Finding the biaxial strain in the (010) plane that gives MgPdTe4 (P2_1/c) a chosen mean nearest-neighbour distance

The task is to find the biaxial strain in the (010) plane at which the mean nearest-neighbour distance of MgPdTe4 (P2_1/c) reaches 2.8015 Å, within 0.0001 Å. We answer this with PET-MAD-S 1.6 calculations in UPET 0.3.1. Only the settings -1, -0.5, 0, +0.5 and +1 % can be used for runs.

We start at 0 % and obtain 2.7961 Å. The next run uses +0.5 %. It was chosen because the value so far is too low and because stretching a crystal usually moves its atoms apart. The result is 2.8013 Å. The last step went the right way but not far enough, so the next run is at +1 %, further on. It gives 2.8019 Å. The workflow stops here and reports that no setting reaches the target. The target of 2.8015 Å lies between the results of the adjacent settings +0.5 % and +1 %, and neither is within the tolerance. Of the two, +0.5 % is closer, giving 2.8013 Å. A linear estimate between them suggests about +0.67 %.